Dependence of the volume per atom of BeO (wurtzite) on the strain along [0001] under uniaxial stress

The aim is to find the strain along [0001] under uniaxial stress at which the volume per atom of BeO (wurtzite) reaches 6.68 Å³, within 0.01 Å³. Calculations with PBEsol in Quantum ESPRESSO are used to answer this. Calculations are available only at the settings -3.6, -2.4, -1.2 and 0 %.

The first run, at 0 %, gives 6.83 Å³. The value so far is too high. Since stretching a crystal usually gives it more volume, the next run used -2.4 %, which gave 6.73 Å³.

A straight line fitted to the previous two runs crosses the target at about -3.6 %. The next calculation uses the closest available setting, -3.6 %, and yields 6.68 Å³. That result is within the tolerance, and the search is complete after three runs.